The aim is to find the biaxial strain in the (100) plane at which the density of TiTaGe2 (Pmm2) reaches 9.763 g/cm³, to within 0.010 g/cm³. The density is calculated with PBEsol in VASP 6.6.1. Calculations are available only at the following settings: -2, -1, 0, +1 and +2 %.

A first calculation at 0 % gives 9.668 g/cm³. Because stretching a crystal usually lowers its density, a value that is too low points the search towards -1 %, where the result is 9.729 g/cm³.

A straight line through the last two runs reaches the target at about -1.6 %. The nearest available setting is -2 %, which gives 9.761 g/cm³. That is close enough to 9.763 g/cm³, and no further runs are made. In total three runs were needed.